This search looks for a band gap of 0.44 eV, within 0.07 eV, among 9 crystals that contain zinc. Each candidate is calculated in turn with LAK in VASP. The crystal structures were relaxed beforehand with PBE+D3(BJ). We list the candidates together with their known mean atomic masses.

```
candidate   structure  mean atomic mass (u)
ZnSnS3           P3m1                  56.1
Zn2SbBr          P3m1                  83.1
Zn2AsBr          P3m1                  71.4
ZnCdAsCl         P3m1                  72.0
ZnSnO2           P4mm                  54.0
ZnSnO2           I4mm                  54.0
Zn2PBr           P3m1                  60.4
Zn3CdSn2O6       Pmm2                  53.5
Zn2BiBr          P3m1                 104.9
```

Previous results on crystals that contain zinc indicate that the band gap is mostly smaller where the mean atomic mass is higher. The search relies on this trend.

We start with ZnSnO2 (P4mm), which gives 1.69 eV.

Since the value is above the target, we try Zn2SbBr, with a higher mean atomic mass of 83.1 u. This gives 0.00 eV.

A straight line through the last two results puts the target at a mean atomic mass of about 75.5 u. Among the remaining candidates, ZnCdAsCl comes nearest, at 72.0 u. It gives 0.00 eV.

Since the value is below the target, we try Zn2PBr, with a lower mean atomic mass of 60.4 u. This gives 0.43 eV.

The search is complete after four runs, as this crystal meets the target within the tolerance.